Using SevenNet-l3i5 in SevenNet 0.13.0, we look for a crystal with a maximum zone-centre phonon frequency without LO shift of 762.5 cm⁻¹, within 20.0 cm⁻¹, among 12 crystals of four elements. The candidates are calculated one by one.

The following table gives the known mean atomic mass for each candidate.

```json
[
  {"candidate": "Li2Pd3SeO8 (R-3m)", "mean atomic mass (u)": 38.6},
  {"candidate": "Li6AsClO5 (F-43m)", "mean atomic mass (u)": 17.8},
  {"candidate": "LaTi2BiO6 (P4/mmm)", "mean atomic mass (u)": 54.0},
  {"candidate": "Li3Ta2NbO9 (P-3m1)", "mean atomic mass (u)": 41.3},
  {"candidate": "LuMgScGe2 (Cmmm)", "mean atomic mass (u)": 77.9},
  {"candidate": "AlInAsP (R3m)", "mean atomic mass (u)": 61.9},
  {"candidate": "HfTi3CN3 (P4mm)", "mean atomic mass (u)": 47.0},
  {"candidate": "KScSn2O6 (P4/mmm)", "mean atomic mass (u)": 41.7},
  {"candidate": "KScTi2O6 (Amm2)", "mean atomic mass (u)": 27.6},
  {"candidate": "MgBePb2As4 (I-4)", "mean atomic mass (u)": 93.4},
  {"candidate": "Ca2CdNiO6 (P4/mmm)", "mean atomic mass (u)": 34.7},
  {"candidate": "Ag3Bi2SbSe6 (P-3m1)", "mean atomic mass (u)": 111.4}
]
```

For crystals of four elements, a higher mean atomic mass mostly goes with a lower maximum zone-centre phonon frequency without LO shift, according to earlier results. This helps us decide which candidate to try. Our first run is for MgBePb2As4, which gives 496.0 cm⁻¹. That is too low, so the next candidate should have a lower mean atomic mass: LaTi2BiO6, with 54.0 u. It gives 645.0 cm⁻¹. A straight line through the last two results puts the target at a mean atomic mass of about 22.9 u. Of the remaining candidates, KScTi2O6 (27.6 u) comes nearest, and it gives 762.3 cm⁻¹. This is within the tolerance, so this crystal is the one we were looking for.